At which share of Se replaced by S does the density of PtSe2 (CdI2 type) come to 8.89 g/cm³? We accept results within 0.08 g/cm³. The calculations use rev-vdW-DF2 in VASP. Only the following settings are possible for the runs: 0, 25, 50, 75 and 100 %.

At 25 %, the first run gives 9.09 g/cm³. This is above the target. We cannot yet tell which way to move. A second run at 0 % gives 9.50 g/cm³. The last step went the wrong way. So the next run is at 50 %, on the other side. It gives 8.83 g/cm³. This result is within the tolerance. The search took three runs in total.